The question considered here is which biaxial strain in the (110) plane gives TiTaRu2 (P4/mmm) a volume per atom of 14.454 Å³, to within 0.030 Å³. It is answered with AM05 calculations carried out in VASP 6.6.1. The set of settings at which calculations were possible is limited to -2, -1, 0, +1 and +2 %.

At −1 %, the initial run yields 14.564 Å³. The search has so far produced a value that is too high. As stretching a crystal usually gives it more volume, the next run is made at −2 %, which returns 14.435 Å³. This lies within the tolerance around the target of 14.454 Å³, and the search ends after two runs. The runs, when interpolated, suggest that the value would equal 14.454 Å³ exactly at about −1.85 %.